At which biaxial strain in the (0001) plane does the mean nearest-neighbour distance of GaN (wurtzite) reach 1.9179 Å, within 0.0010 Å? Calculations with AM05 in VASP 6.6.1 answer this. Calculations can be done for -2.25, -1.5, -0.75 and 0 % and for no other setting.

At −1.5 %, the first run yields 1.9263 Å. So far the result is too high. Since stretching a crystal usually moves its atoms apart, the next run uses −2.25 %. The result is 1.9179 Å. The result lies within the tolerance. No further runs are needed.